Using GPAW at the PBE+D3(BJ) level, we search for the share of Se replaced by S that brings the density of TaNbW2Se8 (Pmm2) to 8.63 g/cm³ within 0.09 g/cm³. Within this study, simulations are restricted to 0, 25, 62.5, 87.5 and 100 %.

Starting from 100 %, the result is 6.89 g/cm³. With the first run at an extreme setting falling short of the target, the search continues only toward the remaining side. At 62.5 %, the value is 7.58 g/cm³. Linear estimation from the last two points suggests about 5 %, so 0 % is run next, yielding 8.60 g/cm³. This lies within the tolerance of the target, so the search ends after three runs.